# Screening crystals of two elements by maximum zone-centre phonon frequency without LO shift

The question is which of 14 crystals of two elements reaches a maximum zone-centre phonon frequency without LO shift of 146 cm⁻¹, to within 20 cm⁻¹. Each candidate is calculated separately with SevenNet-l3i5+D3(BJ), using SevenNet.

For every candidate, the mean atomic mass is already known. It is listed in the table below.

```
candidate    structure  mean atomic mass (u)
InN           wurtzite                  64.4
InP        zinc blende                  72.9
HgS             P6_3mc                 116.3
GaP           wurtzite                  50.3
InSe             P-6m2                  96.9
WS2                R3m                  82.7
ZnO          rock salt                  40.7
GaAs          wurtzite                  72.3
InSe               R3m                  96.9
WS2           P6_3/mmc                  82.7
WSe2          P6_3/mmc                 113.9
P2S5              Fdd2                  31.7
Sb2Te3            Pnma                 125.3
Sn3N4           P6_3/m                  58.9
```

Earlier results for crystals of two elements show that those with a higher mean atomic mass mostly have a lower maximum zone-centre phonon frequency without LO shift. This rule guides the choice of the next candidate. We start with HgS, which gives 290 cm⁻¹. The result is above the target. The next choice is a crystal with a higher mean atomic mass: Sb2Te3, at 125.3 u. It gives 152 cm⁻¹. The value is within the tolerance. This crystal is therefore the one sought, and the search ends after two runs.